Calculations with MACE-MPA-0+D3(BJ) in MACE 0.3.16 were used to determine the biaxial strain in the (0001) plane at which LaLuO3 (P3m1) attains a volume per atom of 14.364 Å³, within 0.020 Å³. Within this study, runs can be made at 0, +1, +2 and +3 % and at no other setting.

We started at 0 %, which gives 14.231 Å³.

At this stage the result was too low. It is known that stretching a crystal usually gives it more volume, so +1 % was chosen next, giving 14.362 Å³. This lies within the tolerance, and the search for 14.364 Å³ ended after two runs.